Which of 12 crystals of space group Cmcm has a maximum zone-centre phonon frequency without LO shift of 576 cm⁻¹, within 20 cm⁻¹? To answer this, we run HSE06 calculations in the unnamed plane-wave code, one candidate at a time.

The table below lists the volume per atom for each candidate, taken from earlier calculations.

```
candidate	volume per atom (Å³)
ZrV2C	12.687
NbSi2	14.820
MoSi2	13.435
TiV2C	11.276
VGa	13.880
ZrSn2	22.832
MgSiO3	8.088
NbV2C	11.652
ZrGa2	18.350
MoB	10.147
VB	8.805
TiSi2	14.004
```

To choose the next candidate, I rely on earlier results for crystals of space group Cmcm: those with a larger volume per atom mostly have a lower maximum zone-centre phonon frequency without LO shift.

We start with VGa, whose maximum zone-centre phonon frequency without LO shift comes out at 324 cm⁻¹.

This is below the target, so we pick a crystal with a smaller volume per atom next: VB, with a volume per atom of 8.805 Å³. It gives 790 cm⁻¹.

We fit a straight line to the last two results and obtain a volume per atom of about 11.136 Å³ for the target. The closest remaining candidate, TiV2C with 11.276 Å³, gives 565 cm⁻¹.

This matches 576 cm⁻¹ within the tolerance, so the search ends here after three runs.